Which of 15 crystals of space group C2/m that contain oxygen has a longitudinal speed of sound of 6.980 km/s, within 0.100 km/s? To find out, the longitudinal speed of sound is calculated for one candidate at a time with rigid-ion Morse in LAMMPS.

We already have the mean atomic mass for all candidates, and it is listed below.

| candidate | mean atomic mass (u) |
|---|---|
| BaZr2O5 | 50.0 |
| Mg2Zn2SiSnO8 | 32.4 |
| ScAlO3 | 24.0 |
| Si2GeSnO8 | 31.3 |
| Ca2ZrTiO6 | 31.5 |
| Mg4NiO5 | 23.6 |
| Ca2Ge3O8 | 32.8 |
| Mg6ZnO7 | 23.1 |
| Zr2TiSiO8 | 32.2 |
| Er2Si2O7 | 45.7 |
| SiGe2SnO8 | 35.0 |
| BaCa3O4 | 40.2 |
| Mg4ZrGeO8 | 27.8 |
| Mg4ZrSiO8 | 24.6 |
| MgSiO3 | 20.1 |

In earlier results for crystals of space group C2/m that contain oxygen, a higher mean atomic mass has mostly been accompanied by a lower longitudinal speed of sound. We use this trend to decide which of the candidates to examine.

The search begins with BaZr2O5, which yields 6.338 km/s. That result is too low, so a crystal with a lower mean atomic mass comes next: Er2Si2O7, whose mean atomic mass is 45.7 u. It gives 6.388 km/s. Because the last value is too low, the next candidate should have a lower mean atomic mass. BaCa3O4, at 40.2 u, is chosen and yields 6.034 km/s. With BaCa3O4, the value moved away from the target rather than toward it. This shows that the mean atomic mass is not the only factor, and the search goes on. Being below the target, the result points toward a lower mean atomic mass, so we calculate Ca2Ge3O8 (32.8 u) and find 7.021 km/s. The target is met by Ca2Ge3O8, at 7.021 km/s. This took four runs.